The task is to find which of 16 crystals of four elements has a maximum zone-centre phonon frequency without LO shift of 228.99 cm⁻¹, within 20.00 cm⁻¹. The maximum zone-centre phonon frequency without LO shift is calculated for one candidate at a time with PBEsol in VASP. The following table lists the bulk modulus for each candidate, taken from earlier calculations.

| candidate | bulk modulus (GPa) |
|---|---|
| TaAl5CuMo (P4/mmm) | 146.7 |
| BeCd2HgS4 (Pmm2) | 65.6 |
| Zn4Te2SeS (P-42m) | 59.4 |
| Na2CuPS4 (I-4) | 36.0 |
| NaLiY2Se4 (C2/m) | 43.0 |
| HfWCN (P3m1) | 314.7 |
| Al4Bi2SbP (Pmm2) | 54.1 |
| HfTi2CN2 (P-3m1) | 267.1 |
| Sr2AgIO6 (Fm-3m) | 111.5 |
| TiVCN (P3m1) | 300.9 |
| YSc2AlN4 (Cmmm) | 204.6 |
| TiSiPb2O6 (Fm-3m) | 206.2 |
| Sc2TiBiO6 (R3) | 151.9 |
| Li4YTaO6 (C2) | 105.5 |
| LuYTa2O8 (P2) | 152.9 |
| K4Ag2BiAs (Amm2) | 19.6 |

The choice of candidate follows a trend from earlier results for crystals of four elements: where the bulk modulus is higher, the maximum zone-centre phonon frequency without LO shift is mostly higher as well.

Calculation of Li4YTaO6 comes first and gives 751.25 cm⁻¹. Too high. The next candidate, Na2CuPS4, has a lower bulk modulus of 36.0 GPa and gives 506.80 cm⁻¹. The result lies above the target. Next is K4Ag2BiAs, whose bulk modulus of 19.6 GPa is lower, and the calculation gives 211.88 cm⁻¹. This crystal is the one that was looked for, and the search ends after three runs.